**On the pressure required for a chosen band gap in KScHf2O6 (Amm2)**

At which pressure does the band gap of KScHf2O6 (Amm2) reach 3.51 eV, within 0.01 eV? Calculations with PBE in GPAW are used to find out. The accessible settings are limited to 0, 2.5, 5, 7.5 and 10 GPa.

A first calculation at 0 GPa yields 3.43 eV. A value too low at the extreme setting leaves settings on one side only. Of these, 2.5 GPa comes next. Its result is 3.45 eV. A linear estimate from the last two results puts the target near 10.0 GPa. The closest setting available, 10 GPa, gives 3.52 eV. This is within the tolerance, and the search ends.